The question was which of 11 crystals that contain platinum would give a density of states near the Fermi level of 0.540 states/eV per atom, with a tolerance of 0.030 states/eV per atom. Candidates were calculated one after the other with PBEsol in GPAW.

Earlier calculations had given the volume per atom for every candidate. The values were as follows.

| candidate | structure | volume per atom (Å³) |
|---|---|---|
| CoPd4PtSi3 | Pm | 13.613 |
| BaPt2 | cubic Laves | 20.745 |
| Ba2NiPtS6 | P3m1 | 21.694 |
| CoNiPt2 | Cm | 12.953 |
| Al4NiPt2Ru | Cmmm | 13.390 |
| LiPtRhBi | F-43m | 16.329 |
| Co2PtSi3 | P4/mmm | 11.730 |
| LuPtSn2 | P4/mmm | 20.518 |
| PtW2Si5 | P4/mmm | 14.041 |
| Ni3Pt | P4/mmm | 11.717 |
| YTaPt2 | Amm2 | 18.741 |

We used a trend seen in earlier results for crystals that contain platinum: a larger volume per atom mostly went with a lower density of states near the Fermi level.

1. The search began with PtW2Si5. Its density of states near the Fermi level was calculated as 0.720 states/eV per atom.
2. The result was above the target, and we moved to a larger volume per atom with LiPtRhBi (16.329 Å³), which gave 0.899 states/eV per atom.
3. LiPtRhBi did not follow the rule of thumb, and its result ended further from the target. The volume per atom therefore did not fully decide the outcome, and we carried on. With the result too high, we chose YTaPt2, whose volume per atom of 18.741 Å³ was larger. Its calculation gave 0.605 states/eV per atom.
4. That was too high, so a crystal with a larger volume per atom came next: BaPt2, whose volume per atom was 20.745 Å³. It gave 0.551 states/eV per atom.

This was the crystal we had been looking for, and the search ended there.